Find the strain along [001] under uniaxial stress for which the refractive index of Nb2O5 (C2/m) is 2.311, to within 0.007. The refractive index comes from SG4 calculations in VASP. All structures were first relaxed with r2SCAN. The calculations here then started from them. The available settings are -3, -2, -1 and 0 %. There are no runs at any other setting.

The first run is at 0 % and gives 2.260. Too low at an extreme setting means the search can only move one way. The next run uses −2 % and returns 2.324. The target lies between the results at −2 % and 0 %, so next is −1 %, between the two. It gives 2.290. The results for −2 % and −1 %, two neighbouring settings, lie on either side of 2.311. Neither is within the tolerance. Closest is −2 %, at 2.324. Joining the two results with a straight line, the target is reached at about −1.6 %.